Problem: determine the thickness of a film with (11-20) faces that gives MgSiN2 (R3m) a surface energy of 1.019 J/m² ± 0.008 J/m². Method: PET-OMat-S, as run in UPET. The admissible settings are 4.6, 6.2, 7.7 and 9.2 Å, and no values between them are computed.

The search starts at 4.6 Å. The result there is 1.292 J/m². An extreme setting was used first, and the value it produced is above the target. Because no setting lies further out, the search proceeds inward to 6.2 Å, which gives 1.040 J/m². The direction was right, but the value is still short of the target. A run further along, at 9.2 Å, gives 0.937 J/m². Between 6.2 Å and 9.2 Å the value passes the target. The next run, at 7.7 Å, yields 1.021 J/m². Since this value is within the tolerance, no further run is needed. In total, the search took four runs.